The task was to find a crystal with a volume per atom of 11.01 Å³, within 0.20 Å³, among 11 crystals with the Heusler structure. Calculations used LDA in Quantum ESPRESSO 7.5, one crystal after another.

We already had the mean atomic mass of all candidates. Here it is.

| candidate | mean atomic mass (u) |
|---|---|
| HfInPd2 | 126.54 |
| ZrInNi2 | 80.86 |
| TiAlW2 | 110.63 |
| VAlCo2 | 48.95 |
| NiAu2Sn | 142.84 |
| TiAlCu2 | 50.49 |
| LiAg2Ge | 73.83 |
| TiTaRu2 | 107.74 |
| FeCo2Si | 50.45 |
| InAuPd2 | 131.16 |
| TaAlNi2 | 81.33 |

Among crystals with the Heusler structure, a higher mean atomic mass had mostly gone with a larger volume per atom in earlier results. We used this to choose. We started with TiAlW2. It gave 14.84 Å³. That was too high. So a crystal with a lower mean atomic mass came next: VAlCo2, with 48.95 u. It gave 11.10 Å³. That result lay within the tolerance. This was the crystal looked for, found after two runs.